Searching crystals of space group P-43m that contain selenium for a wanted Debye temperature

This entry follows a search through 12 crystals of space group P-43m that contain selenium for a Debye temperature of 277.21 K, within 4.00 K. Each candidate is calculated in turn with MACE-MPA-0, using MACE 0.3.16.

For each candidate, the mean atomic mass is already available:

```
candidate,mean atomic mass (u)
Zn4SeS3,54.58
Zn4TeSe3,78.25
Cd4SeS3,78.10
Cu3AsSe4,72.68
NaHfCu3Se4,78.67
K4SeS4,40.40
Mg4TeSe3,57.72
Na7LiSe4,40.31
Cd4Te3Se,113.93
Cd4TeSe3,101.77
NaLi3TiSe4,45.28
Na3Li5Se4,34.96
```

Since earlier results for crystals of space group P-43m that contain selenium show a higher mean atomic mass mostly going with a lower Debye temperature, the search follows that pattern when choosing candidates.

1. Starting with Zn4TeSe3, we get 243.18 K.
2. Since that is too low, we pick Mg4TeSe3, whose mean atomic mass is lower at 57.72 u. Its result is 248.77 K.
3. That is too low, so next comes a crystal with a lower mean atomic mass: NaLi3TiSe4, at 45.28 u. It gives 180.65 K.
4. That went the wrong way: NaLi3TiSe4 is further from the target, which shows that the mean atomic mass doesn't decide everything. We carry on. Since that is too low, we pick Na3Li5Se4, whose mean atomic mass is lower at 34.96 u. Its result is 277.08 K.

So this is the crystal we were looking for.